The aim is to find, among 8 crystals that contain gallium, one with a band gap of 0.25 eV, within 0.02 eV. Candidates are calculated one after another with r2SCAN+D3(BJ) in the unnamed code. The structures come from an earlier relaxation with PBEsol.

The mean atomic mass of every candidate is known beforehand:

<table>
<tr><th>candidate</th><th>structure</th><th>mean atomic mass (u)</th></tr>
<tr><td>AlGa2In3As3P3</td><td>Cm</td><td>69.0</td></tr>
<tr><td>Al3Ga4InAs8</td><td>Pm</td><td>67.1</td></tr>
<tr><td>GaIn3As4</td><td>Cm</td><td>89.2</td></tr>
<tr><td>Al3Ga4InSb4As4</td><td>Pm</td><td>78.8</td></tr>
<tr><td>GaIn3N4</td><td>Cm</td><td>58.8</td></tr>
<tr><td>Al4Ga4Sb3As5</td><td>Pm</td><td>70.4</td></tr>
<tr><td>GaInN2</td><td>Cm</td><td>53.1</td></tr>
<tr><td>Ga3In2As5</td><td>R3m</td><td>81.3</td></tr>
</table>

For crystals that contain gallium, earlier results show that the band gap is mostly smaller where the mean atomic mass is higher. This helps in choosing which candidate to try. The search starts with Al3Ga4InAs8, which gives 1.13 eV. The value lies above the target, so the next candidate needs a higher mean atomic mass. GaIn3As4, with 89.2 u, gives 0.17 eV. Since the value is too low, Ga3In2As5 is chosen next for its lower mean atomic mass, 81.3 u. It gives 0.24 eV. That settles it: this is the crystal that was looked for.